I looked for a crystal among 11 crystals of three elements with a minimum direct gap of 1.3 eV, within 0.2 eV, calculating the minimum direct gap for one candidate at a time with PBE+D4 in VASP 6.6.1.

The formation energy of each candidate is known from earlier calculations and is listed below.

| candidate | structure | formation energy (eV/atom) |
|---|---|---|
| GaInS2 | R3m | -0.62 |
| Ca2BrCl3 | P3m1 | -2.51 |
| Ag3Br2Cl | P-3m1 | -0.47 |
| CdHgS2 | P3m1 | -0.44 |
| Al5AuS8 | F-43m | -1.05 |
| Cd3SeS2 | C2 | -0.58 |
| Ga3InS4 | P3m1 | -0.67 |
| Al5CuS8 | F-43m | -1.14 |
| Mg2BrCl3 | P3m1 | -1.97 |
| ZnHgS2 | P3m1 | -0.51 |
| GaInSe2 | R3m | -0.48 |

For crystals of three elements, earlier calculations show that the minimum direct gap mostly falls as the formation energy rises: a higher formation energy usually comes with a smaller minimum direct gap. This guided my choice.

The first candidate is GaInS2, whose minimum direct gap comes out as 0.9 eV. Since the result falls short of the target, the next candidate has a lower formation energy. I took Al5AuS8 (-1.05 eV/atom) and obtained 1.3 eV. That is within the tolerance of the target, and I stopped the search at this crystal.